For ScNi5 (P6/mmm), the biaxial strain in the (10-10) plane is to be found at which the volume per atom equals 13.3 Å³ within 0.1 Å³. To this end, a series of calculations is performed in VASP with PBE. Runs were possible at -1.2, 0, +1.2 and +2.4 % only, and the discussion below is confined to these settings.

At +1.2 %, the initial calculation yields a value of 13.1 Å³.

At +2.4 %, the calculation gives 13.3 Å³. This setting was selected because the preceding value was too low and because stretching a crystal usually gives it more volume.

This lies within the tolerance, and the search therefore ends after two runs.